A crystal of required band gap, sought among crystals that contain sulfur

This entry seeks a crystal with a band gap of 1.142 eV, within 0.040 eV, among 10 crystals that contain sulfur. Each candidate is calculated in turn with vdW-DF-cx, using Quantum ESPRESSO 7.5. The geometries were taken from an earlier relaxation with r2SCAN+D3(BJ). The mean atomic mass of each candidate is already known and is listed below.

\begin{tabular}{lr}
\hline
candidate & mean atomic mass (u) \\
\hline
Al8Te2Se3S3 (Cm) & 50.3 \\
ZrS2 (R-3m) & 51.8 \\
Bi2S3 (R-3m) & 102.8 \\
Re2Mo2SeS7 (P3m1) & 72.3 \\
WMoSe3S (P2\_1/m) & 91.5 \\
Sn4Te5S3 (Pm) & 100.8 \\
BiS2 (C2/m) & 91.0 \\
Al8Te4Se3S (P3m1) & 62.2 \\
W4Te5S3 (Pm) & 122.5 \\
Hf2TiS6 (C2/m) & 66.4 \\
\hline
\end{tabular}

The choice is guided by earlier results for crystals that contain sulfur, in which a higher mean atomic mass is mostly accompanied by a smaller band gap.

Hf2TiS6 is taken first. Its band gap is 0.462 eV. With the result below the target, Al8Te2Se3S3 follows, having a mean atomic mass of 50.3 u, which is lower. Its result is 1.131 eV. This crystal meets the target within the tolerance and is the one sought, found after two runs.